# BeS (zinc blende): solving for the uniaxial strain along z at a wanted pressure

Calculations with r2SCAN in the unnamed code were used to find the uniaxial strain along z at which the pressure of BeS (zinc blende) is -2.3 GPa, within 0.1 GPa. The setting can only take the values +0.5, +1, +1.5, +2, +2.5 and +3 %.

First run, at +0.5 %: -0.5 GPa. Current result: too high. Stretching a crystal lowers the pressure in it, so the correction points one way, and +1.5 % is the next run. It gives -1.4 GPa. Fitting a line through the last two results puts the target near +2.50 %. I ran the nearest setting, +2.5 %: -2.3 GPa. This meets the target within the tolerance. Total: three runs.